Screening crystals that contain indium by band gap

Among 11 crystals that contain indium, we look for one with a band gap of 2.639 eV ± 0.100 eV. Candidates are calculated one by one with LAK in VASP. Before these calculations, the structures were relaxed with PBE.

The table lists the known mean atomic mass of every candidate.

```
candidate           mean atomic mass (u)
ScInN2 (C2/m)                      46.95
ScInO3 (R3c)                       41.55
InCuO2 (P3m1)                      52.59
Al3In3Co2CuAu (Pm)                 80.38
In3B5N8 (C2)                       31.91
AlIn3As3P (Pm)                     78.40
GaIn4As3N2 (R3m)                   78.18
AlInO3 (Imma)                      37.96
Al4In4P3N5 (Pm)                    45.64
NaInO2 (R-3m)                      42.45
ScInN2 (P4/mmm)                    46.95
```

Earlier calculations on crystals that contain indium show mean atomic masses and band gaps mostly moving in opposite directions: a higher mean atomic mass tends to come with a smaller band gap. The search relies on this.

For AlInO3, the first candidate, the calculated band gap is 2.530 eV.

Since the value falls short of the target, we pick In3B5N8, with a lower mean atomic mass of 31.91 u. Its result is 2.664 eV.

This crystal is the one that was looked for, so the search ends after two runs.